Among 14 crystals of space group P3m1, the task is to identify a crystal whose elastic constant C12 equals 57 GPa within 4 GPa. Each candidate in turn is calculated with PET-OMat-S in UPET 0.3.1. Earlier calculations give the volume per atom for each candidate, as shown in the following table.

| candidate | volume per atom (Å³) |
|---|---|
| ScGa2N3 | 12.7 |
| MnCrSeS | 16.6 |
| EuGeP2 | 27.7 |
| Mn3PtRu2Sb3 | 19.1 |
| Ga3InN4 | 12.8 |
| VMoP2 | 13.9 |
| ZrNbCN | 11.8 |
| CoPtRuSi6 | 14.8 |
| Mg8Te3Se4S | 29.1 |
| ZnPbS2 | 27.1 |
| NbSnPbC | 21.7 |
| Al3NiCu | 14.2 |
| TaGeC2 | 13.3 |
| Mg3HgSeS3 | 25.0 |

For crystals of space group P3m1, it is known from earlier results that the volume per atom and the elastic constant C12 mostly move in opposite directions: those with a larger volume per atom tend to have a lower elastic constant C12. This served as a guide in choosing. For Mg8Te3Se4S, the first candidate, the elastic constant C12 is 33 GPa. The value falls short of the target, and the search therefore moves to a smaller volume per atom. For Mg3HgSeS3, with a volume per atom of 25.0 Å³, the result is 43 GPa. The last two results define a straight line that reaches the target at a volume per atom of about 19.3 Å³. Of the candidates not yet calculated, Mn3PtRu2Sb3 (19.1 Å³) is closest, and its result is 102 GPa. A linear estimate from the two most recent results places the target near a volume per atom of 23.6 Å³. Among the crystals left, NbSnPbC, with 21.7 Å³, is closest and yields 59 GPa. This crystal is therefore the one that was sought, found after four runs.